## Screening point defects in crystals that contain arsenic by change in volume per atom

Our aim was to identify, among 12 point defects in crystals that contain arsenic, a crystal with a change in volume per atom of -0.615 % to within 0.100 %. Each candidate's change in volume per atom was calculated in turn with r2SCAN in VASP 6.6.1.

As a starting point, the distance to the site's neighbours of each candidate, obtained in earlier calculations, is given in the table below.

\begin{tabular}{lrrr}
\hline
candidate & crystal structure & defect & mean distance to neighbours (Å) \\
\hline
Ga2InAs2P & P3m1 & 25\% Si & 2.40 \\
CaZn2As2 & P-3m1 & Mg-doped, cell of 30 atoms & 2.59 \\
Al3GaBiAs3 & R3m & Sn-doped, cell of 32 atoms & 2.67 \\
NiAs2 & Pnnm & Cu-doped, cell of 24 atoms & 2.44 \\
AlGaAsN & P3m1 & 12.5\% C & 1.94 \\
In5As4P & R3m & Sb-doped, cell of 30 atoms & 2.78 \\
SrPdAs & P6\_3/mmc & Cd-doped, cell of 24 atoms & 2.58 \\
AlInSbAs & P3m1 & 16.7\% Sn & 2.70 \\
AlGa2As3 & Cmc2\_1 & Si-doped, cell of 24 atoms & 2.41 \\
CdGeAs2 & I-42d & Sn-doped, cell of 32 atoms & 2.71 \\
Ga2In6As7P & Pm & Te-doped, cell of 32 atoms & 2.89 \\
TaNb3AsP3 & C2 & 16.7\% Se & 2.64 \\
\hline
\end{tabular}

Since earlier work on point defects in crystals that contain arsenic found that a larger distance to the site's neighbours usually accompanies a larger change in volume per atom, the candidates were chosen with this in mind.

We began with Sn-doped CdGeAs2 and obtained a change in volume per atom of 1.691 %. With the value above the target, we moved to AlGaAsN with 12.5% C, whose distance to the site's neighbours of 1.94 Å is smaller, and found -0.665 %. That matches the target of -0.615 %, and the search was complete.